Using VASP with PBE+D3(BJ), the search determines the pressure at which the mean nearest-neighbour distance of AgHgIBr (P3m1) equals 2.84 Å, within a tolerance of 0.01 Å. Calculations are limited to a fixed set of settings, namely 0, 1.5, 3 and 6 GPa.

The initial run is made at 0 GPa and returns 2.90 Å. The latest result is too high. The next setting is taken from the side indicated by the fact that pressure usually brings the atoms closer together, so the search proceeds to 1.5 GPa, where the value is 2.87 Å.

A straight line through the last two runs reaches the target at about 3.0 GPa. The nearest available setting is 3 GPa, which gives 2.85 Å. Since the result falls inside the tolerance, the search is complete after three runs.